# Reaching a wanted bulk modulus in Ag (fcc) by adjusting the share of Ag replaced by Au

We now ask at which share of Ag replaced by Au the bulk modulus of Ag (fcc) reaches 173.77 GPa, to within 3.00 GPa, and we answer this with calculations using PBEsol in the unnamed code. The only settings at which we can run the calculation are 0, 25, 50, 75 and 100 %.

We begin at 75 %, where the calculation yields 160.89 GPa.

Since the result is too low and one point does not reveal the direction, we try 100 % next and obtain 175.14 GPa.

The result therefore lies close enough to the target of 173.77 GPa, and we stop after two runs.

If we interpolate between the runs, the value of exactly 173.77 GPa corresponds to about 97.6 %.